For TiN (rock salt), we want the biaxial strain in the (001) plane at which its Fermi velocity equals 7.122 ×10⁵ m/s within 0.020 ×10⁵ m/s. Runs with revTPSS in VASP settle this. The settings available for the runs were 0, +0.75, +1.5 and +2.25 %, and no others.

At 0 %, the first calculation gives 7.213 ×10⁵ m/s.

Our first run used the outermost setting there is, and the value it gave is too high. That leaves just one side to explore, so we move on to +1.5 %, which yields 7.007 ×10⁵ m/s.

A straight line through the last two runs reaches the target at about +0.66 %. The nearest available setting is +0.75 %, which gives 7.110 ×10⁵ m/s.

That is close enough to the target of 7.122 ×10⁵ m/s, and the search stops after three runs.